Finding the biaxial strain in the (001) plane that gives TaNbAsP (Imm2) a desired density

The question here is at which biaxial strain in the (001) plane the density of TaNbAsP (Imm2) reaches 9.46 g/cm³, within 0.01 g/cm³. Calculations with r2SCAN in VASP are used to answer it. Calculations are available only at the following settings: -1.5, -0.75, 0, +0.75 and +1.5 %.

We begin at +0.75 % and obtain 9.38 g/cm³. The value so far is too low. Since stretching a crystal usually lowers its density, the next setting to try is 0 %, which gives 9.46 g/cm³. This is within the tolerance, so the search ends here after two runs.